**The mean nearest-neighbour distance of crystals that contain oxygen: a search for a given value**

Calculations with MACE-MPA-0 in MACE 0.3.16 are performed on one candidate at a time to find which of 16 crystals that contain oxygen has a mean nearest-neighbour distance of 1.950 Å, within 0.020 Å. Known values of the mean atomic mass for the candidates are collected in the following table.

| candidate | mean atomic mass (u) |
|---|---|
| Ba3In2Se3O3 (Imm2) | 84 |
| NaPd2O3 (R-3m) | 47 |
| HfTi2NbO8 (P-4m2) | 41 |
| Zr2HfVO8 (C222) | 45 |
| LaTiTaNbO8 (P2) | 49 |
| Lu2ScAlO6 (C2/m) | 52 |
| AlGaIn2O6 (P-6m2) | 42 |
| Mg3SeO6 (R-3) | 25 |
| TiCd2SnO6 (R3) | 49 |
| LaIn2BiO6 (R32) | 67 |
| ZnCuSn4O10 (Amm2) | 48 |
| NaLaHf2O6 (Fm-3m) | 61 |
| SrZrHfPbO6 (F-43m) | 66 |
| ZrHfNb2O8 (P422) | 49 |
| YbBi2ClO4 (P4/mmm) | 86 |
| ScAlO3 (Cm) | 24 |

Among crystals that contain oxygen, a higher mean atomic mass has been found in earlier results to go mostly with a larger mean nearest-neighbour distance, and the selection was guided accordingly.

A value of 2.026 Å is found for the first candidate, ZnCuSn4O10. The result lies above the target. Accordingly, HfTi2NbO8, whose mean atomic mass of 41 u is lower, is calculated next and gives 1.969 Å. The candidate meeting the target is HfTi2NbO8, with 1.969 Å.